Calculations with PBEsol, done in GPAW, are used to find the biaxial strain in the (001) plane at which the minimum direct gap of Cr2MoSi6 (C222) comes to 0.566 eV, within a tolerance of 0.009 eV. The structures used here come from an earlier relaxation with PBE. For reference, the available settings are -2.4, -1.6, -0.8 and 0 %, and no others.

Starting at -1.6 %, the calculation gives 0.509 eV. This is too low. One run does not show which way to go, so a second run is made at -2.4 %. It gives 0.569 eV. That is close enough to the target of 0.566 eV, and the search stops here.